# Looking through crystals that contain boron for the right minimum direct gap

Here is the search for a minimum direct gap of 0.999 eV, within 0.070 eV, among 11 crystals that contain boron. Each candidate was calculated in turn with optB88-vdW in SIESTA. The crystal structures were relaxed with PBE+D3(BJ) before these calculations. The table gives the mean atomic mass, known beforehand, for each candidate.

| candidate | mean atomic mass (u) |
|---|---|
| GaB3PN3 (P3m1) | 21.89 |
| AlGaBN3 (P6_3mc) | 24.92 |
| AlGa3B4P4N4 (P-6m2) | 28.71 |
| GaB3AsN3 (Pmm2) | 27.39 |
| ScB7N8 (Cmm2) | 14.54 |
| AlB7N8 (P-6m2) | 13.42 |
| AlB7N8 (Cmm2) | 13.42 |
| GaB3PN3 (Pmm2) | 21.89 |
| AlB3PN3 (P3m1) | 16.55 |
| AlB5N6 (P-6m2) | 13.76 |
| InB7N8 (Cmm2) | 18.91 |

The guide here was a trend from earlier results for crystals that contain boron, in which a higher mean atomic mass mostly comes with a smaller minimum direct gap. Starting with GaB3PN3 (Pmm2), I got a minimum direct gap of 1.734 eV. Since the result was too high, I moved to a crystal with a higher mean atomic mass, GaB3AsN3 (27.39 u), and got 1.016 eV. That matches the target of 0.999 eV, so the search among the crystals ended here after two runs.